To find which of 13 crystals of space group P3m1 reaches a density of 3.87 g/cm³ within 0.20 g/cm³, we ran PBE calculations in VASP 6.6.1, one candidate at a time.

Each candidate's mean atomic mass was available before the search:

```
candidate,mean atomic mass (u)
SiSn3,96.1
NaMn7O7F,33.7
MgGeP2,39.7
ZnIn6GeN8,58.7
CaAl2InAs,56.8
Hf2TaC2N,96.0
NbSiC2,36.3
Si2GeSn,61.9
Be3CdS4,33.5
MgPbTeSe,109.5
Ge2C,52.4
EuZn2SeC,74.7
Co2Ni2CuPd,67.5
```

Among crystals of space group P3m1, a higher mean atomic mass had mostly gone with a higher density in earlier results, and we chose candidates accordingly.

The search began with NbSiC2. Its density was 4.86 g/cm³.

This was too high, so a crystal with a lower mean atomic mass came next: Be3CdS4, whose mean atomic mass is 33.5 u. It gave 3.27 g/cm³.

The result fell short of the target, so we went to NaMn7O7F, whose mean atomic mass of 33.7 u is higher. It gave 3.95 g/cm³.

This crystal met 3.87 g/cm³, which ended the search after three runs.